The biaxial strain in the (0001) plane is sought at which MgGaInO4 (R3m) has a mean nearest-neighbour distance of 2.0141 Å, to within 0.0008 Å. The mean nearest-neighbour distance is calculated with optB88-vdW using CP2K 2026.2. Calculations are available only at the following settings: -1.6, -0.8, 0, +0.8 and +1.6 %.

The first run, at 0 %, gives 2.0160 Å. It is known that stretching a crystal usually moves its atoms apart. As the value was too high, the search moved to −1.6 %, and the result was 2.0057 Å. Between −1.6 % and 0 %, where the target lies, the next run is made at −0.8 %. It gives 2.0120 Å. The target of 2.0141 Å falls between the results for −0.8 % and 0 %, which are neighbouring settings. Both results miss it by more than the tolerance. The nearest is 0 %, which gives 2.0160 Å. On a straight line between the two, the target corresponds to roughly −0.38 %.